# Selecting among crystals of space group C2/m by minimum direct gap

We screened 12 crystals of space group C2/m for a minimum direct gap of 1.311 eV, within 0.040 eV, by calculating one candidate at a time with HSE06 in VASP. Structural relaxation had been performed beforehand with r2SCAN+D3(BJ).

The table below gives the known mean atomic mass of each candidate.

| candidate | mean atomic mass (u) |
|---|---|
| Bi4Sb2Te9 | 149 |
| WMoTeSe3 | 107 |
| BiSbTe3 | 143 |
| BiSbTe2Se | 133 |
| Sb2Te3 | 125 |
| Bi6Te7Se2 | 154 |
| Pt3SnSe8 | 111 |
| BiSbSe3 | 114 |
| ZrHf3Se8 | 105 |
| CaMg2Cl6 | 33 |
| Sb6Te7Se2 | 119 |
| Sb2Se3 | 96 |

Among crystals of space group C2/m, a higher mean atomic mass had mostly gone with a smaller minimum direct gap in earlier results, and this was used to select the next candidate.

1. We began with Sb6Te7Se2, which gave 0.441 eV.
2. This result was too low, so a crystal with a lower mean atomic mass was taken next: ZrHf3Se8, with 105 u, gave 1.288 eV.

This crystal was therefore identified as the one sought, and the search ended after two runs.